One at a time, 10 crystals that contain titanium are calculated with optB88-vdW in SIESTA 5.4.2 until one reaches a mean nearest-neighbour distance of 2.75 Å, within 0.03 Å. The mean atomic mass is already known for every candidate:

\begin{tabular}{lrr}
\hline
candidate & structure & mean atomic mass (u) \\
\hline
TiCd2 & P6\_3/mmc & 91 \\
TiMoPb2O6 & Fm-3m & 65 \\
Sr2TiRuO6 & P4/mmm & 42 \\
TiSnAs2Se2 & Imm2 & 79 \\
TiMoSi4 & F222 & 43 \\
PbTiO3 & P4mm & 61 \\
Ti3Ir3SiGe2 & P3 & 99 \\
TiO2 & P4\_2/mnm & 27 \\
TiNiSb & half-Heusler & 76 \\
Hf2TiNbO8 & Cmm2 & 52 \\
\hline
\end{tabular}

Earlier results for crystals that contain titanium show that a higher mean atomic mass mostly goes with a larger mean nearest-neighbour distance. This guides the choice.

Candidate one is TiNiSb, at 2.58 Å. Since the result lies below the target, TiCd2 comes next, with a higher mean atomic mass of 91 u. Its value is 2.87 Å. Linear estimate: a mean atomic mass of about 85 u. Nearest remaining candidate: TiSnAs2Se2, at 79 u, giving 2.64 Å. The search closes here. From the results and the rule used to pick candidates, the wanted mean atomic mass lies between 79 u and 91 u, and none of the untried crystals has a value in that range. Closest so far: TiSnAs2Se2, with 2.64 Å.